There are 13 candidates, all crystals of two elements. The goal is a density of 5.3 g/cm³, with a tolerance of 0.2 g/cm³. Calculations use PBEsol+rVV10 in VASP 6.6.1, one crystal at a time. Each candidate's mean atomic mass is listed below. No calculation is needed for it.

```
candidate    structure  mean atomic mass (u)
BeTe       zinc blende                    68
YSb          rock salt                   105
PbSe         rock salt                   143
InPd         CsCl type                   111
SnS          CsCl type                    75
MoSe2         P6_3/mmc                    85
Eu2O3            P-3m1                    70
BN                 R3m                    12
ZnS           wurtzite                    49
NiO          rock salt                    37
LaP          rock salt                    85
GaF        zinc blende                    44
Cu2O             Pn-3m                    48
```

For crystals of two elements, mean atomic mass and density tend to rise together. Earlier results show a higher mean atomic mass mostly paired with a higher density. This steers the choice.

The first candidate is YSb. Its density comes out at 6.1 g/cm³. The value lies above the target. A candidate with a lower mean atomic mass is needed. MoSe2, at 85 u, gives 7.1 g/cm³. MoSe2 breaks the rule of thumb. Its result lies further from the target. So the mean atomic mass is not all that counts. To bring the value down, ZnS is calculated (mean atomic mass 49 u, lower): 4.2 g/cm³. A straight line through the last two results points to a mean atomic mass of roughly 63 u. Among those left, BeTe is nearest with 68 u. Its result is 5.2 g/cm³. This crystal meets the target of 5.3 g/cm³. The search stops.